## Finding a crystal with a target effective electron mass among crystals that contain aluminium

The aim is to find, among 12 crystals that contain aluminium, one with an effective electron mass of 0.074 mₑ to within 0.010 mₑ. Each candidate is calculated in turn with r2SCAN+D3(BJ) in GPAW. All crystals entered the calculations in structures previously relaxed with PBEsol. The table lists the band gap for each candidate, taken from earlier calculations.

| candidate | structure | band gap (eV) |
|---|---|---|
| Al6PN5 | Cm | 1.125 |
| LiZnAlF6 | P312 | 6.592 |
| AlGa5P6 | P3m1 | 1.871 |
| AlIn3O6 | Cm | 1.732 |
| Ba3Al3SiGe2H3 | R3 | 0.936 |
| Al4As3P | P-43m | 1.698 |
| Al6SbAs3P2 | Cm | 1.155 |
| Al2SbAs | P3m1 | 0.779 |
| AlN | wurtzite | 4.906 |
| AlGa7As5P3 | Cm | 1.466 |
| AlGaInAs3 | P3m1 | 0.654 |
| AlGaHgS4 | I-4 | 2.365 |

In earlier results for crystals that contain aluminium, the band gap and the effective electron mass mostly rose together, with a larger band gap matching a larger effective electron mass. This informs which candidate comes next. We begin with Al6PN5, which gives 0.301 mₑ. The result exceeds the target. We move to a smaller band gap and take AlGaInAs3 (0.654 eV), which yields 0.063 mₑ. From the last two results, a linear estimate points to a band gap of roughly 0.676 eV. Among those left, Al2SbAs is closest with 0.779 eV. It returns 0.136 mₑ. The search ends without a match. From the results so far and the rule that guided the search, the wanted crystal should have a band gap between 0.654 eV and 0.779 eV, but none of the untried candidates lies in that range. The closest result was that of AlGaInAs3, at 0.063 mₑ.